In this section I look for the strain along [11-20] under uniaxial stress that brings the uniaxial stress of InCuSeS (R3m) to -0.7 GPa, within 0.1 GPa, with calculations done in VASP 6.6.1 at the PBE level. Only the settings -1, -0.5, +0.5 and +1 % were available for the runs.

At +1 %, the first calculation gives 0.7 GPa. It is known that more stretching needs more tensile stress. As the current value was too high, this pointed towards +0.5 %, and that run returned 0.3 GPa. Because the last step was in the right direction but too small, -1 % was tried next, further along, and it gives -0.7 GPa. This is close enough to the target of -0.7 GPa, so the search ended after three runs.

For reference, every run from this search is collected in the following table, in the order they were made.

```json
[
  {"strain (%)": 1, "uniaxial stress (GPa)": 0.7},
  {"strain (%)": 0.5, "uniaxial stress (GPa)": 0.3},
  {"strain (%)": -1, "uniaxial stress (GPa)": -0.7}
]
```